The task in this exercise is to find the biaxial strain in the (010) plane that brings the band gap of Si5GeN8 (Pm) to 4.005 eV, to within 0.020 eV, using LDA as implemented in VASP 6.6.1. Calculations are available only at the following settings: -2.4, -1.6, -0.8 and 0 %.

Starting at -0.8 %, the calculation yields 3.965 eV.

Because the result is too low and one run gives no direction, we add a run at 0 %, which yields 4.073 eV. Both neighbours, -0.8 % and 0 %, miss the target of 4.005 eV, although it lies between their results. The nearer is -0.8 %, with 3.965 eV. By linear interpolation, the target would be met at about -0.50 %.